Goal: find, among 12 crystals of the NiAs type, a crystal whose Fermi velocity is 5.537 ×10⁵ m/s give or take 0.200 ×10⁵ m/s. Method: r2SCAN, code: VASP 6.6.1, one crystal per run. The crystal structures were relaxed beforehand with PBEsol, not with the method used for these values.

The table below lists the mean atomic mass of each candidate, which is already known.

```
candidate  mean atomic mass (u)
SnS                          75
CrSb                         87
MnAs                         65
TiS                          40
GaAs                         72
CoCu                         61
ZrSi                         60
TiN                          31
MnP                          43
PtBi                        202
MnN                          34
PtSn                        157
```

A useful guide for crystals of the NiAs type: in earlier results, a higher mean atomic mass mostly came with a higher Fermi velocity. We choose candidates with this in mind.

The first candidate is TiS. Its Fermi velocity comes out as 2.699 ×10⁵ m/s. That is too low, so next we take a crystal with a higher mean atomic mass: CrSb, whose mean atomic mass is 87 u. It gives 5.410 ×10⁵ m/s. That is close enough to 5.537 ×10⁵ m/s, and this crystal is the one we were after.